Using MACE with MACE-MPA-0+D3(BJ), the maximum zone-centre phonon frequency without LO shift is calculated for one candidate at a time, to find which of 10 crystals that contain potassium has a value of 158 cm⁻¹, within 20 cm⁻¹. The table below lists the known mean atomic mass for each of the candidates.

```
candidate	structure	mean atomic mass (u)
KLaSn2O6	Fm-3m	51.14
KLiTa2O6	Cmmm	50.39
KHf2BiO6	Amm2	70.11
KHf2TiO6	Amm2	53.99
KNa2AgO2	I4mm	37.49
K2CdH2Br2	P4/mmm	50.35
KLaHf2O6	P4/mmm	63.10
KYHf2O6	I-42m	58.10
K2LaLuTe4	C2/m	112.81
K2ZnH2Br2	P4/mmm	43.63
```

Among crystals that contain potassium, the maximum zone-centre phonon frequency without LO shift has mostly been found to decrease as the mean atomic mass becomes higher in earlier results, so this helped decide which candidate to try next.

1. The first calculation is for KYHf2O6 and gives 766 cm⁻¹.
2. Since the result is above the target, a crystal with a higher mean atomic mass is chosen next. This is K2LaLuTe4, whose mean atomic mass is 112.81 u, and it gives 144 cm⁻¹.

This matches the target of 158 cm⁻¹ within the tolerance, so the search among the crystals ends here.